Pressure as a control on the lattice parameter c of SnPb3S4 (Cmmm)

Which pressure gives SnPb3S4 (Cmmm) a lattice parameter c of 4.0977 Å, within 0.0070 Å, is the question here, and calculations with CHGNet 0.3.0 in the chgnet package settle it. Runs are available at 0, 2, 4 and 6 GPa and at no other settings.

The search starts at 0 GPa, where the result is 4.2288 Å. The current result is too high, and pressure usually shortens the lattice parameters. The next run therefore uses 4 GPa and yields 4.1333 Å. A linear estimate places the target at about 5.5 GPa. Taking the nearest available setting, 6 GPa, we obtain 4.0987 Å. With 4.0987 Å at 6 GPa, the search reaches its target of 4.0977 Å after three runs.